The aim is to find the strain along [001] under uniaxial stress that brings the uniaxial stress of Li2Se (antifluorite) to −0.5 GPa with a tolerance of 0.1 GPa. Calculations are carried out at the PBEsol level in Quantum ESPRESSO. The search is restricted to the discrete settings -1.6, -0.8, +0.8 and +1.6 %.

The first calculation, at +1.6 %, gives 1.0 GPa. The present value is too high. Because more stretching needs more tensile stress, the appropriate next setting is +0.8 %, and this yields 0.5 GPa. A linear estimate from the two latest runs gives approximately −0.80 %. Running at the nearest available setting, −0.8 %, yields −0.5 GPa. As this matches −0.5 GPa within the tolerance, the procedure is complete after three runs.